Among 11 crystals that contain arsenic, one was sought with a Young's modulus of 80 GPa, within 3 GPa. The MACE-MPA-0 calculations, run in MACE, took one candidate at a time.

Below are the candidates together with their mean nearest-neighbour distance, as found in earlier calculations.

```
candidate    structure  mean nearest-neighbour distance (Å)
Al3SbAs2          Imm2                               2.5032
NiAsP           Pca2_1                               2.2957
In3SbAs2         I-4m2                               2.7236
Al5SbAs4         I-4m2                               2.4970
Al4AsP2N           R3m                               2.2191
GaB2As2P          P3m1                               2.0741
B2AsPO8            I-4                               1.5025
AlB2AsP2          P3m1                               2.0263
CaCdAsBr         P-6m2                               2.7859
Al2GaIn3As6      P-4m2                               2.5443
GaInAs2          P-4m2                               2.5774
```

This rule held for crystals that contain arsenic in earlier results: those with a larger mean nearest-neighbour distance mostly had a lower Young's modulus. It shaped the order of the search. The calculation for Al4AsP2N, the first candidate, gave 94 GPa. Too high, and the search moved to a larger mean nearest-neighbour distance, choosing NiAsP (2.2957 Å), which gave 145 GPa. With NiAsP, the result drifted away from the target, showing that the mean nearest-neighbour distance was not the whole story. The search carried on. Since the value was above the target, CaCdAsBr was tried next, with a larger mean nearest-neighbour distance of 2.7859 Å. The result was 22 GPa. The last two points, on a straight line, placed the target at a mean nearest-neighbour distance of about 2.5547 Å. Among those left, Al2GaIn3As6 with 2.5443 Å came closest. Its result was 67 GPa. Fitting a straight line to the two latest results gave a mean nearest-neighbour distance of about 2.4745 Å. The nearest remaining candidate, Al5SbAs4 with 2.4970 Å, yielded 83 GPa. With that result, the search had found its crystal after five runs.